This experiment searches 9 crystals that contain hydrogen for a volume per atom of 10.2 Å³, allowing 0.3 Å³ either way. Each candidate is calculated separately with PBE, using the unnamed plane-wave code.

The table gives the known mean atomic mass of all candidates.

| candidate | mean atomic mass (u) |
|---|---|
| Li3H8 (R-3m) | 2.63 |
| CaInH3 (P6_3/mmc) | 31.58 |
| BeH2 (P6_422) | 3.68 |
| HfTiH6 (R-3m) | 29.05 |
| NbH (Pnma) | 46.96 |
| PbH2 (P6_3/mmc) | 69.74 |
| Mo3H (Pmmm) | 72.21 |
| Al2H (P4/mmm) | 18.32 |
| NbH (WC type) | 46.96 |

Among crystals that contain hydrogen, a higher mean atomic mass has mostly gone together with a larger volume per atom in earlier results. The search uses this as a guide.

We start with Li3H8. Its volume per atom comes out as 7.0 Å³. Since the value is too low, the next crystal should have a higher mean atomic mass. The choice is HfTiH6, at 29.05 u, and it yields 6.8 Å³. This runs against the rule of thumb: the result for HfTiH6 lies further from the target. The mean atomic mass is therefore not the only thing that matters, and the search proceeds. Since the value is too low, the next crystal should have a higher mean atomic mass. The choice is NbH (WC type), at 46.96 u, and it yields 10.4 Å³. This crystal is the one that was looked for, so the search ends here.